Goal: find the biaxial strain in the (111) plane at which Sr3SbN (Pm-3m) has a volume per atom of 26.54 Å³ (±0.05 Å³). All runs used LDA in SIESTA 5.4.2. Runs are only available at 0, +0.8, +1.6 and +2.4 %.

At 0 % the result is 26.20 Å³. Since stretching a crystal usually gives it more volume and the value so far is too low, +0.8 % is the next setting to try. It gives 26.52 Å³. That meets the target of 26.54 Å³ within the tolerance, so no further runs are needed.